## Search for a target defect formation energy among point defects in crystals that contain carbon

Calculations with PET-OMat-S in UPET 0.3.1 are used to identify, among 11 point defects in crystals that contain carbon, a crystal with a defect formation energy of 3.316 eV, within 0.200 eV. Candidates are taken one at a time.

The outward shift of the neighbours of each candidate, known from earlier calculations, is listed in the following table.

```
candidate,crystal structure,defect,mean outward shift of neighbours (Å)
Nb2CN,Imm2,"N vacancy, cell of 31 atoms",0.034
NbVC2,P-6m2,"V vacancy, cell of 35 atoms",0.191
TaC,P6_3/mmc,"C vacancy, cell of 31 atoms",0.039
Ta6CN2,P312,"Ta vacancy, cell of 26 atoms",0.020
MgGeCS,Pmm2,"S vacancy, cell of 31 atoms",-0.097
SiSnC2,P3m1,"Si vacancy (site 1 of 3), cell of 35 atoms",0.317
HfTiC2,R-3m,"Ti-on-Hf antisite, cell of 28 atoms",-0.049
Si5Ge2SnC4,P3m1,"C vacancy (site 3 of 4), cell of 35 atoms",-0.181
Si5GeC4,Cm,"Si vacancy (site 3 of 5), cell of 29 atoms",0.301
TiNbC,P3m1,"C vacancy, cell of 26 atoms",0.073
Si6GeC5,Cm,"Si vacancy (site 4 of 6), cell of 35 atoms",0.242
```

For point defects in crystals that contain carbon, a larger outward shift of the neighbours has in earlier results usually been accompanied by a higher defect formation energy. The next candidate was selected accordingly.

1. Starting with the N vacancy in Nb2CN, the calculated value is 3.773 eV.
2. This result is too high, so a crystal with a smaller outward shift of the neighbours is taken next: the Ta vacancy in Ta6CN2, with 0.020 Å. It gives 3.333 eV.

This crystal is therefore the one sought.